Which biaxial strain in the (0001) plane gives ZnS (P6_3mc) a strain normal to the plane of -1.85 %? The tolerance is 0.20 %. Runs with Stillinger-Weber in LAMMPS settle this. Runs are available only at the following settings: -1.6, -0.8, +0.8 and +1.6 %.

Run one is at -0.8 %. It gives 0.95 %. The result up to now is too high. The relevant fact is that a crystal that is stretched in a plane usually gets thinner across it. This points toward +1.6 %. At +1.6 % the value is -1.73 %. The result matches the target of -1.85 % within the tolerance. The search stops after two runs.